**Search for the pressure at which GeBiSbTe4 (R-3m) reaches a set lattice parameter a**

Using VASP with r2SCAN+rVV10, I determine at which pressure the lattice parameter a of GeBiSbTe4 (R-3m) is 4.131 Å, to within 0.009 Å. I can run the calculations only at the following settings: 0, 2, 4 and 8 GPa.

I start at 0 GPa. The result is 4.297 Å. The last run left the value too high. Given that pressure usually shortens the lattice parameters, the next setting should be 2 GPa. With it I get 4.248 Å. Drawing a straight line through the last two runs puts the target at roughly 6.8 GPa. I take 8 GPa, the nearest available, and get 4.126 Å. With this the target is met, and I close the search after three runs.